### Tuning the mean nearest-neighbour distance of LuYAl2O6 (P-3m1) through the biaxial strain in the (10-10) plane

The mean nearest-neighbour distance of LuYAl2O6 (P-3m1) should come to 1.948 Å, within 0.001 Å. The question is which biaxial strain in the (10-10) plane achieves this, and PBE calculations in the unnamed plane-wave code settle it. Runs were possible at a fixed set of values, namely -0.8, 0, +0.8 and +1.6 %.

The search begins at +1.6 %, which gives 1.953 Å. A known effect guides the next step: stretching a crystal usually moves its atoms apart. The value so far is too high. So the search moves to 0 %. That run gives 1.944 Å. Following a straight line through the last two points leads to about +0.71 %. The nearest setting on offer is +0.8 %, and it yields 1.948 Å. That counts as a match for 1.948 Å. The search stops after three runs.